The biaxial strain in the (0001) plane that gives Rb4TiPtBr12 (P-3m1) a chosen density

The target is a density of 4.716 g/cm³ for Rb4TiPtBr12 (P-3m1), within 0.009 g/cm³. The setting to vary is biaxial strain in the (0001) plane. Each run uses CHGNet 0.3.0+D3(BJ) in the chgnet package. The settings at which a calculation may be performed are restricted to -1.6, -0.8, 0, +0.8 and +1.6 %.

A first calculation at 0 % gives 4.658 g/cm³. So far the result was too low. It is known that stretching a crystal usually lowers its density. That pointed to -1.6 % as the next setting. The run gave 4.742 g/cm³. The last two runs give a straight line. That line hits the target at roughly -1.10 %. So the next run is at -0.8 %. It yields 4.699 g/cm³. No setting meets the target of 4.716 g/cm³. The target lies between the results for -1.6 % and -0.8 %. These two settings are neighbours. Neither result is within the tolerance. The closest is -0.8 %, at 4.699 g/cm³. A straight line between the two results reaches 4.716 g/cm³ at about -1.12 %.